Using the unnamed code with r2SCAN, I looked for the pressure at which the density of InCuC2O6 (R-3) came to 4.89 g/cm³, allowing a deviation of 0.01 g/cm³. The set of settings open to calculation was 0, 1.5, 3 and 4.5 GPa, and nothing else.

The first run, at 0 GPa, gave 4.75 g/cm³.
The result so far was too low, and pressure raises the density. That pointed to 1.5 GPa as the next setting, which gave 4.82 g/cm³.
Drawing a straight line through the last two results put the target at roughly 3.0 GPa, so I ran the closest available setting, 3 GPa. It gave 4.89 g/cm³.
That matched the target of 4.89 g/cm³ within the tolerance, so I stopped.